Target: a minimum direct gap of 1.13 eV for PtBrCl (Cc), within 0.01 eV. Calculations with rev-vdW-DF2 in VASP search over biaxial strain in the (010) plane. Only the settings 0, +0.5, +1 and +1.5 % are available for runs.

The first run, at 0 %, gives 1.16 eV.

The first run used the extreme setting and gave a value that is too high, so only settings on one side remain. The next is +0.5 %, which gives 1.13 eV.

That is close enough to 1.13 eV, within tolerance, so no further run is made.